At which biaxial strain in the (100) plane does HfPtSe4 (C2/m) reach a volume per atom of 23.47 Å³, to within 0.06 Å³? This is settled by r2SCAN+rVV10 calculations run in VASP. We can run at -2, -1, 0, +1 and +2 %, with nothing in between.

Starting point 0 % yields 23.86 Å³. Because stretching a crystal usually gives it more volume, a value that is too high means stepping toward -1 %. Result: 23.59 Å³. Going further in the same direction, to -2 %, gives 23.31 Å³, since the last step did not go far enough. Neither -2 % nor -1 % comes within tolerance of the target, although the two neighbours bracket 23.47 Å³. Of the two, -1 % is closer, at 23.59 Å³. By linear interpolation the target would sit at about -1.4 %.